**The pressure that gives Pd4SiGe (P-6m2) a chosen density**

This search looks for the pressure that brings the density of Pd4SiGe (P-6m2) to 10.04 g/cm³. A deviation of up to 0.02 g/cm³ is accepted. All runs use PBE in GPAW. Runs were possible only at the settings 0, 1.5, 3, 4.5 and 6 GPa.

The first run, at 0 GPa, gives 9.78 g/cm³. The result so far is too low. It is known that pressure raises the density. The next run therefore uses 1.5 GPa. It gives 9.88 g/cm³. A linear estimate from the last two points puts the target near 3.9 GPa. We run at 4.5 GPa, the closest setting available. The result is 10.05 g/cm³. The result falls within the tolerance. In total, the search took three runs.

The following table repeats each run from the text above in sequence.

\begin{tabular}{lr}
\hline
pressure (GPa) & density (g/cm³) \\
\hline
0 & 9.78 \\
1.5 & 9.88 \\
4.5 & 10.05 \\
\hline
\end{tabular}